**Tuning the mean nearest-neighbour distance of BN (P6_3/mmc) by shear strain between [11-20] and [1-100]**

The question for BN (P6_3/mmc) is which shear strain between [11-20] and [1-100] puts its mean nearest-neighbour distance at 1.438 Å, allowing 0.001 Å either way. We find out with GFN1-xTB calculations in tblite 0.8.0. Only the settings 0, +2.25, +4.5 and +6.75 % were available for the calculations.

At 0 %, the first calculation gives 1.446 Å. Because the starting setting was already at the edge of the range, a result that is too high leaves the search with only one direction to move in. Trying +2.25 % next gives 1.439 Å. The result is within the tolerance, so the search is complete after two runs in total.